The question here is at which pressure the maximum zone-centre phonon frequency without LO shift of HfN (NiAs type) reaches 670.9 cm⁻¹, within 3.0 cm⁻¹. Calculations with PET-OMAD-S in UPET are used to answer it. Calculations are available only at the following settings: 0, 5, 10 and 15 GPa.

The first run, at 0 GPa, gives 634.0 cm⁻¹. The opening run was placed at the edge of the range of settings. Its result fell short of the target, which leaves only the settings on one side to explore. Moving to 5 GPa gives 653.6 cm⁻¹.

Drawing a straight line through the two most recent results, the target lies at roughly 9.4 GPa. At the nearest setting, 10 GPa, the result is 670.6 cm⁻¹. That is close enough to the target of 670.9 cm⁻¹, and the search stops.